Among 8 crystals of four elements, I looked for one with a bulk modulus of 242 GPa (within 3 GPa), calculating candidates one by one with PET-MAD-S 1.6 in UPET. For each candidate, the mean nearest-neighbour distance from earlier calculations is as follows.

| candidate | structure | mean nearest-neighbour distance (Å) |
|---|---|---|
| Li2AlInTe4 | I-4 | 2.684 |
| InCuAgSn | Pm | 2.717 |
| Sc4Zn2CuIr | R-3m | 2.811 |
| Al4GaP4N | Imm2 | 2.190 |
| TiAlMoC | P-3m1 | 2.272 |
| GaIn5BiP5 | Pmm2 | 2.548 |
| Co2PdPtO4 | P2/m | 1.918 |
| MgCdPb2O6 | R3 | 2.132 |

Earlier results for crystals of four elements show that those with a larger mean nearest-neighbour distance mostly have a lower bulk modulus, and this is used to guide the choice of candidates.

1. The calculation for Li2AlInTe4, the first candidate, gives 27 GPa.
2. Since the result is below the target, I chose a crystal with a smaller mean nearest-neighbour distance, namely Co2PdPtO4 (1.918 Å), which gave 240 GPa.

That matches the target of 242 GPa, so this crystal is the one looked for.